### Biaxial strain in the (001) plane needed for a target density of YSc3Al2N6 (C2)

Which biaxial strain in the (001) plane brings the density of YSc3Al2N6 (C2) to 4.70 g/cm³, within 0.01 g/cm³? Calculations with r2SCAN, done in the unnamed plane-wave code, settle this. The available settings are -2, -1, 0, +1 and +2 %. No other setting can be run.

The first run, at 0 %, gives 4.55 g/cm³. Result so far: too low. From physics, stretching a crystal usually lowers its density. The search therefore continues with -1 %, which gives 4.62 g/cm³. A straight line through the last two runs reaches the target at about -2.1 %. The nearest available setting is -2 %. It gives 4.70 g/cm³. The target 4.70 g/cm³ is met within the tolerance. The search ends here.